Looking for the share of P replaced by As that puts the mean nearest-neighbour distance of AlP (zinc blende) at 2.435 Å to within 0.008 Å, using PET-MAD-S 1.6 calculations in UPET. The available settings are limited to 0, 25, 50, 75 and 100 %, and the answer must be sought among these.

The first run, at 75 %, gives 2.420 Å. Too low so far. To see which direction helps, a second run at 25 %: 2.387 Å.

A straight line through the last two runs hits the target at about 98 %. The nearest available setting is 100 %, which gives 2.460 Å. The target of 2.435 Å falls between the results for 75 % and 100 %, two neighbouring settings, but neither is within the tolerance. The closest is 75 %, at 2.420 Å. A straight line between the two results reaches 2.435 Å at about 84 %.